## A screen of crystals of the NiAs type by density of states near the Fermi level

The question addressed here is which of 10 crystals of the NiAs type reaches a density of states near the Fermi level of 0.19 states/eV per atom, allowing a deviation of 0.02 states/eV per atom. Candidates were calculated singly with LDA in ABINIT. The crystal structures used here had previously been relaxed with PBEsol. The table below lists the mean atomic mass of each candidate, which is already known.

| candidate | mean atomic mass (u) |
|---|---|
| TiBi | 128 |
| TiN | 31 |
| GeSn | 96 |
| MnBi | 132 |
| PtBi | 202 |
| PdBi | 158 |
| HfC | 95 |
| SiC | 20 |
| NbN | 53 |
| MoN | 55 |

Within crystals of the NiAs type, the mean atomic mass and the density of states near the Fermi level have mostly risen together in earlier results, those with a higher mean atomic mass having a higher density of states near the Fermi level. The next candidate is chosen accordingly.

Starting with HfC, the result is 0.23 states/eV per atom. The value lies above the target. NbN, whose mean atomic mass is lower at 53 u, is therefore calculated next and gives 0.20 states/eV per atom. Since the value is within the tolerance, this crystal is identified as the one sought, and no further candidates need to be examined.